Locating the pressure at which SrCaSn2O6 (P4/mmm) reaches a set lattice parameter c

We search for the pressure that brings the lattice parameter c of SrCaSn2O6 (P4/mmm) to 3.98 Å, allowing 0.01 Å, using rigid-ion Morse in LAMMPS. The setting can take the values 0, 4, 8 and 12 GPa, and runs at intermediate settings are not possible.

At 0 GPa, the first result is 4.04 Å. So far the result is too high. It is known that pressure usually shortens the lattice parameters. This points to 8 GPa as the next setting, which yields 3.98 Å. With this, the target is met and the search is complete.